The aim is to find, among 13 crystals of space group R-3m, a crystal whose volume per atom is 22.654 Å³ to within 1.000 Å³. The volume per atom was computed with PBE in VASP 6.6.1, one candidate at a time.

For all candidates, the mean atomic mass is already known. The values are given in the following table.

```
candidate     mean atomic mass (u)
Al2Ni5Pt                        68
LiDyS2                          58
PdRuSi4                         53
ZrHf2Ti2N5                      61
ZrHfV2H8                        32
CaCdF4                          38
MnFe10Cu4Ge5                    62
PtPbCl6                         77
HfNb4C5                         61
TaCrC2                          64
Ni2PI                           69
Hf2Si                          128
Cs2Rb2PBr                       91
```

For crystals of space group R-3m, earlier results indicate that the volume per atom is mostly larger where the mean atomic mass is higher. The choice of candidates follows this trend.

1. The first candidate is PtPbCl6, whose volume per atom comes out as 35.087 Å³.
2. The value lies above the target. A crystal with a lower mean atomic mass is therefore next: CaCdF4, whose mean atomic mass is 38 u. It gives 13.904 Å³.
3. From the last two results, a straight line suggests a mean atomic mass of about 54 u. The nearest candidate still available is PdRuSi4, with 53 u, and its result is 15.675 Å³.
4. The result falls short of the target, which points to a crystal with a higher mean atomic mass. For Ni2PI, with 69 u, the value is 16.556 Å³.

The search did not yield a suitable crystal for the target of 22.654 Å³. Based on the values obtained and the rule used to choose candidates, such a crystal should have a mean atomic mass between 69 u and 77 u. There is no untried candidate in this range. The nearest value was that of Ni2PI, 16.556 Å³.